We ask at which strain along [11-20] under uniaxial stress the volume per atom of Ru (hcp) reaches 14.01 Å³, within 0.01 Å³, and answer with GFN1-xTB calculations in tblite 0.8.0. Runs are available at -1.5, -0.75, 0, +0.75 and +1.5 % and at no other setting, so the answer must be one of these.

The first run, at +0.75 %, gives 14.13 Å³. The last value is too high, and stretching a crystal usually gives it more volume. So we step to -0.75 %, where the calculation returns 14.01 Å³. We are now within the tolerance, so no further run is needed. The search takes two runs in total.